The question was at which biaxial strain in the (0001) plane the density of Li6In5Cd (P3m1) would come to 5.21 g/cm³, with a tolerance of 0.01 g/cm³. Calculations with MACE-MPA-0 in MACE 0.3.16 were used to answer it. Runs were limited to -2.4, -1.6, -0.8 and 0 %, and the answer was sought among these settings only.

We started at 0 %, which gave 5.08 g/cm³. Because stretching a crystal usually lowers its density, a value that was too low pointed towards -0.8 %. The run at -0.8 % gave 5.14 g/cm³.

A straight line through the last two runs reached the target at about -1.73 %. The nearest available setting was -1.6 %, which gave 5.21 g/cm³. This was close enough to the target, and we stopped the search at that point.